Problem: find the biaxial strain in the (001) plane for which the density of TiNbMoSi6 (P2) equals 5.145 g/cm³ within a tolerance of 0.008 g/cm³. Calculations use MACE-MPA-0 in MACE. Consider only 0, +0.75, +1.5 and +2.25 %, since runs at any other setting are not possible here.

The run at 0 % returns 5.310 g/cm³. With the value too high, the next setting is chosen on the side indicated by the fact that stretching a crystal usually lowers its density. This is +0.75 %, and the result is 5.254 g/cm³. A straight line through the last two runs reaches the target at about +2.21 %. The nearest available setting is +2.25 %, which gives 5.143 g/cm³. The tolerance is satisfied, and the search is complete.